Finding the strain along [010] under uniaxial stress that gives Ge2Sn2TeSe3 (Pm) its target band gap

We want the strain along [010] under uniaxial stress at which the band gap of Ge2Sn2TeSe3 (Pm) comes to 0.733 eV, give or take 0.007 eV. Calculations with HSE06@PBE in GPAW should tell us. All structures used here come from an earlier relaxation with rev-vdW-DF2. Keep in mind that the calculations can only be done at -0.8, 0, +0.8 and +1.6 %.

First up is 0 %, giving 0.647 eV. This falls short of the target, but from one run the direction is unclear. A run at +1.6 % gives 0.732 eV. The search ends here after two runs: +1.6 % gives 0.732 eV, within tolerance of the target of 0.733 eV.